# Finding a specified shear modulus among crystals that contain bismuth

We look for a crystal among 9 crystals that contain bismuth whose shear modulus is 20.1 GPa, to within 2.0 GPa. Each candidate is calculated separately with SevenNet-0, using SevenNet 0.13.0. Previous calculations provide the volume per atom of all candidates, and we summarise them in the table that follows.

| candidate | structure | volume per atom (Å³) |
|---|---|---|
| Sc4GaInBi2N8 | Cmmm | 12.811 |
| AuBi2 | fluorite | 29.465 |
| La2RuBiO6 | R3 | 15.321 |
| RbLi2BiI6 | Fm-3m | 53.188 |
| Sc2RuBiO6 | R3 | 12.713 |
| YBiO3 | P3m1 | 14.861 |
| LaScAlBiO6 | R3 | 13.392 |
| Mg3Bi2 | Pn-3m | 32.337 |
| Sc2BiSbTe4Se2 | Pm | 33.556 |

Among crystals that contain bismuth, a larger volume per atom mostly goes with a lower shear modulus, as earlier results show. We use this to choose which candidate to calculate.

We begin with AuBi2. Result: 9.5 GPa. Too low. The next candidate should have a smaller volume per atom, so we take YBiO3, whose volume per atom is 14.861 Å³. Result: 33.6 GPa. Too high. The next candidate should have a larger volume per atom, so we take La2RuBiO6, whose volume per atom is 15.321 Å³. Result: 19.0 GPa. This value matches the target of 20.1 GPa, so the crystal is the one sought, and we stop here.